We searched for the strain along [001] under uniaxial stress that brought the band gap of LiF (rock salt) to 8.992 eV, within 0.006 eV, using WC calculations performed with FLEUR. Before the properties were calculated, each structure had been relaxed at the PBEsol level. The grid of settings comprised 0, +0.5, +1 and +1.5 % only.

At +0.5 %, the initial calculation yielded 9.034 eV. The result exceeded the target. With only one point available, the direction of change was unknown, and a further run at 0 % gave 9.064 eV.

The straight line through the previous two runs crossed the target at about +1.20 %. At +1 %, the setting nearest to this, the value was 9.003 eV. Proceeding further in the same direction, to +1.5 %, gave 8.972 eV. The search ended without a suitable setting. The results for the neighbouring settings +1 % and +1.5 % bracketed the target of 8.992 eV, yet both lay outside the tolerance. Of the two, +1 % came closest, giving 9.003 eV, and a straight line between them reached the target at roughly +1.18 %.